Using rev-vdW-DF2 in Quantum ESPRESSO, we look for the biaxial strain in the (001) plane at which GeSnO2 (P4/nmm) has a minimum direct gap of 1.911 eV, give or take 0.008 eV. In this workflow the setting can take the values -1.5, -0.75, 0, +0.75 and +1.5 % and nothing in between.

The first run, at 0 %, gives 1.993 eV. Since the result is too high and a single point says nothing about the direction, we add a run at +1.5 %, which gives 1.916 eV. This meets the target within the tolerance, and the search is complete after two runs.